The question addressed here is which of 13 crystals of three elements reaches a minimum direct gap of 1.5 eV, allowing a deviation of 0.1 eV. Candidates were calculated singly with PBEsol+D3(BJ) in VASP 6.6.1. The geometries were taken from an earlier relaxation performed with r2SCAN+D3(BJ).

The known mean atomic masses of the candidates are as follows.

<table>
<tr><th>candidate</th><th>mean atomic mass (u)</th></tr>
<tr><td>H2C7S6 (P-1)</td><td>18.56</td></tr>
<tr><td>ZnH6C2 (P2_1/c)</td><td>10.61</td></tr>
<tr><td>In2TeSe (Pmn2_1)</td><td>109.05</td></tr>
<tr><td>GaIn3Te4 (Pm)</td><td>115.57</td></tr>
<tr><td>Al3Ga5Se8 (P3m1)</td><td>66.33</td></tr>
<tr><td>Sn2SeS3 (C2/m)</td><td>68.76</td></tr>
<tr><td>Ga5InTe6 (Cm)</td><td>102.42</td></tr>
<tr><td>Te2H16C11 (P-1)</td><td>13.91</td></tr>
<tr><td>GaInSe2 (P3m1)</td><td>85.62</td></tr>
<tr><td>Ge2CO2 (I-4m2)</td><td>37.85</td></tr>
<tr><td>Bi2Sb4Te9 (Cm)</td><td>136.89</td></tr>
<tr><td>H3C4S (P2_1/c)</td><td>10.39</td></tr>
<tr><td>H16Se2C11 (P-1)</td><td>10.56</td></tr>
</table>

For crystals of three elements, earlier results indicate that the minimum direct gap is mostly smaller where the mean atomic mass is higher. The choice of candidates follows this tendency.

Starting with Sn2SeS3, the result is 1.1 eV.

The value lies below the target. Al3Ga5Se8, whose mean atomic mass is lower at 66.33 u, is therefore calculated next and gives 1.2 eV.

As the result falls short of the target, the search moves to a lower mean atomic mass. The next candidate, Ge2CO2 (37.85 u), yields 1.5 eV.

Since the value is within the tolerance, this crystal is identified as the one sought, and no further candidates need to be examined.